Calculations with LDA in GPAW 26.7.0 are carried out at several values of the strain along [0001] under uniaxial stress until the transverse strain of Al3InC3 (P-6m2) lies within 0.020 % of −0.137 %. The settings open to calculation are restricted to -1, -0.5, +0.5 and +1 %.

Starting at −1 %, one obtains 0.160 %. The search has so far produced a value that is too high. Because a crystal that is stretched in one direction usually shrinks across it, it proceeds to −0.5 %, where the result is 0.081 %.

A linear estimate from the last two results places the target near +0.88 %. The closest setting that can be used is +1 %, which yields −0.141 %. The result meets the target within the tolerance, and the search stops here, after three runs.